We search 15 crystals of three elements for one with a maximum zone-centre phonon frequency without LO shift of 1599 cm⁻¹, within 100 cm⁻¹. One candidate at a time is calculated with PBE+D3(BJ) in the unnamed plane-wave code. Below, the candidates are listed together with their mean atomic mass, which is known beforehand.

```
candidate  structure  mean atomic mass (u)
ScNbTe4        P-6m2                 108.0
LiHO          P4/nmm                   8.0
HfSiO4         F-43m                  45.1
ZrHfF8          C222                  42.2
CdH2O2         P-3m1                  29.3
Cd2AsBr          R3m                  94.9
Ge2SeS3         P3m1                  53.4
InCuCl4         P2/m                  53.4
GeSnF8          C2/m                  34.3
In4Se3S         P3m1                  91.0
Ga2TeSe          R3m                  86.5
Ta3SeI7       P6_3mc                 137.3
GaIn3Se4        P3m1                  91.3
Hf2CS2        I4/mmm                  86.6
LiAsI4          C2/m                  98.2
```

Among crystals of three elements, a higher mean atomic mass mostly goes with a lower maximum zone-centre phonon frequency without LO shift, as earlier results show. We use this to choose among the candidates.

We start with Ga2TeSe, which gives 287 cm⁻¹. This is too low, so the next candidate should have a lower mean atomic mass. We take ZrHfF8, whose mean atomic mass is 42.2 u. It gives 544 cm⁻¹. To raise the result, we choose a lower mean atomic mass. The candidate LiHO (8.0 u) gives 3755 cm⁻¹. From the last two results, a straight line points to a mean atomic mass near 31.0 u. CdH2O2 is nearest among those left, with 29.3 u, and gives 3666 cm⁻¹. This is too high, so the next candidate should have a higher mean atomic mass. We take GeSnF8, whose mean atomic mass is 34.3 u. It gives 758 cm⁻¹. No crystal was found. To see why the search stops, compare two facts. First, the results so far and the search rule require a mean atomic mass between 29.3 u and 34.3 u. Second, none of the candidates not yet tried lies in that range. The result nearest to the range was 758 cm⁻¹, for GeSnF8.